The question is at which strain along [001] under uniaxial stress the transverse strain of MoO3 (P2_1/m) reaches 0.09 %, within 0.02 %, and r2SCAN+rVV10 calculations in the unnamed plane-wave code are used to find it. Runs are only possible at -1.5, -0.75, +0.75 and +1.5 %, so the answer has to come from one of those settings.

The first run, at -1.5 %, gives 0.17 %.

The value so far is too high, and since a crystal that is stretched in one direction usually shrinks across it, the next setting to try is -0.75 %, which gives 0.08 %.

That meets the target: at -0.75 % the value is 0.08 %, after two runs in total.

Between the runs, an interpolation puts the exact value of 0.09 % at roughly -0.833 %.